The density of Ta5NbC6 (C2/m) depends on the strain along [100] under uniaxial stress. We look for the setting that gives 13.440 g/cm³, within 0.005 g/cm³. Each run uses PET-OMAD-S in UPET. We restrict the search to the settings we can compute, which are -0.8, 0, +0.8 and +1.6 %.

We begin with −0.8 %. This gives 13.543 g/cm³.
Here stretching a crystal usually lowers its density. Our result is too high, so 0 % is the sensible next step. It yields 13.508 g/cm³.
Fit a straight line to the last two points. It predicts the target at about +1.55 %. At +1.6 %, the nearest setting, we obtain 13.437 g/cm³.
We are within the tolerance now, and the search stops after three runs.